The task is to find the shear strain between [110] and [001] at which the band gap of CsPbBr3 (cubic perovskite) reaches 1.858 eV, within 0.004 eV. This is determined by calculations with HSE06@PBE in GPAW. The crystal structures had been relaxed with PBEsol before these calculations. Settings other than 0, +1.8, +3.6 and +5.4 % cannot be run.

A first calculation at 0 % yields 1.950 eV.

Run 1 was made at an extreme setting. Its result exceeds the target, which leaves the settings on one side as the only candidates. +1.8 % follows and yields 1.919 eV.

A straight line through the last two runs reaches the target at about +5.3 %. The nearest available setting is +5.4 %, which gives 1.860 eV.

The result is within the tolerance, so no further runs are needed. Total: three runs.